For Al4C3 (R-3m), the biaxial strain in the (0001) plane is sought that yields a mean nearest-neighbour distance of 1.9624 Å, with a tolerance of 0.0007 Å. Answers are obtained from PBEsol calculations carried out with VASP 6.6.1. The set of settings at which runs were possible comprises -1, -0.5, 0, +0.5 and +1 % and no others.

The search starts at 0 % and returns 1.9659 Å.

The current value is too high. As stretching a crystal usually moves its atoms apart, the appropriate next setting is -0.5 %, for which the calculation returned 1.9623 Å.

The value thus meets the target of 1.9624 Å within the stated tolerance, and the search ends here after two runs.

Between the runs, a value of exactly 1.9624 Å is expected near -0.486 %.